Finding the pressure that gives LaGaO3 (cubic perovskite) a target lattice parameter a

This search asks which pressure gives LaGaO3 (cubic perovskite) a lattice parameter a of 3.8745 Å, within 0.0020 Å. The calculations are done with MACE-MPA-0 in MACE. Runs can be done at 0, 2, 4 and 6 GPa, but not at any setting in between or beyond.

Our starting point is 0 GPa, which gives 3.9117 Å.

Physics helps here: pressure usually shortens the lattice parameters. As the current value is too high, we move to 4 GPa. The result is 3.8853 Å.

A straight line through the last two runs reaches the target at about 5.6 GPa. The nearest available setting is 6 GPa, which gives 3.8731 Å.

That meets the target of 3.8745 Å. The search is complete after three runs.